Searching among crystals of space group Immm for a given net spin moment per atom outside the frozen 4f shells

The search concerns 10 crystals of space group Immm, and the goal is a net spin moment per atom outside the frozen 4f shells of 0.220 μB, within 0.010 μB. With PBE in VASP 6.6.1, the candidates are calculated one at a time. Each candidate has a volume per atom known from earlier calculations. These values appear in the following table.

| candidate | volume per atom (Å³) |
|---|---|
| ErMn10P2 | 12.02 |
| Nd6InNi2 | 28.13 |
| Sm3Mn4Si4 | 17.81 |
| Tm3Ga4Co4 | 16.58 |
| SmCo10Mo2 | 12.86 |
| ErZr2V3Si6 | 16.08 |
| PrTbFe2Si4 | 17.34 |
| ErGa6Co6 | 13.63 |
| Tb6Co2Sn | 25.44 |
| DyMn6Al6 | 14.55 |

In the search that follows, one guide is the trend seen earlier for crystals of space group Immm: where the volume per atom is larger, the net spin moment per atom outside the frozen 4f shells is mostly smaller.

The search starts with PrTbFe2Si4. Its net spin moment per atom outside the frozen 4f shells is 0.163 μB. This is too low, so a crystal with a smaller volume per atom comes next: ErZr2V3Si6, with 16.08 Å³. It gives 0.028 μB. The result for ErZr2V3Si6 moved away from the target, against the rule of thumb, so the volume per atom is evidently not all that counts. The search therefore continues. Being too low, the value points to a smaller volume per atom. Accordingly, SmCo10Mo2 (12.86 Å³) is calculated next, giving 0.959 μB. Drawing a straight line through the last two points, one expects the target at a volume per atom of roughly 15.42 Å³. The nearest remaining crystal is DyMn6Al6, with 14.55 Å³, which yields 0.000 μB. The linear estimate from the last two results is a volume per atom of about 14.16 Å³. Closest to this among those left is ErGa6Co6 at 13.63 Å³, giving 0.223 μB. With this result inside the tolerance, the search among the crystals stops here.